## Screening crystals that contain magnesium for a given band gap

My goal was to find, among 10 crystals that contain magnesium, one whose band gap comes to 9.28 eV within 0.20 eV. I ran evGW0@r2SCAN calculations in VASP for one candidate at a time. I should mention that the geometries were relaxed beforehand with r2SCAN.

For guidance I used the known mean atomic mass of each candidate, given in this table.

```json
[
  {"candidate": "MgGaInO4 (R3m)", "mean atomic mass (u)": 39.0},
  {"candidate": "Mg2Al3GaO8 (Cm)", "mean atomic mass (u)": 23.4},
  {"candidate": "CaMgC2O6 (R-3)", "mean atomic mass (u)": 18.4},
  {"candidate": "MgTiO3 (R3c)", "mean atomic mass (u)": 24.0},
  {"candidate": "Na2Mg2SbP (P4mm)", "mean atomic mass (u)": 41.2},
  {"candidate": "Mg3ZnW4N8 (C2/m)", "mean atomic mass (u)": 61.6},
  {"candidate": "MgS (P4_2/mnm)", "mean atomic mass (u)": 28.2},
  {"candidate": "Mg2Ge (antifluorite)", "mean atomic mass (u)": 40.4},
  {"candidate": "MgWN2 (P6_3/mmc)", "mean atomic mass (u)": 59.0},
  {"candidate": "K2Mg2SbP (P4mm)", "mean atomic mass (u)": 46.6}
]
```

For crystals that contain magnesium, previous results suggest that a higher mean atomic mass tends to mean a smaller band gap, and I picked candidates accordingly.

I started with MgGaInO4, whose band gap came out at 4.01 eV. That was too low. I tried CaMgC2O6 next, with a mean atomic mass of 18.4 u, which is lower, and found 9.18 eV. So this one fits, and I did not need to look further.